The aim here is to find the strain along [010] under uniaxial stress at which the band gap of GaAlP2 (Cm) equals 1.54 eV to within 0.01 eV. The calculations use PBE as implemented in VASP 6.6.1. Calculations are available only at -2.25, -1.5, -0.75 and 0 %.

At 0 %, the starting point, the value is 1.66 eV. A value that is too high at the extreme setting of the range leaves only one direction open. The search continued with -0.75 % and obtained 1.60 eV. A linear estimate from the last two runs places the target near -1.50 %. The closest setting that can be used is -1.5 %, and it yields 1.54 eV. This meets the target 1.54 eV within the tolerance, and no further run is needed.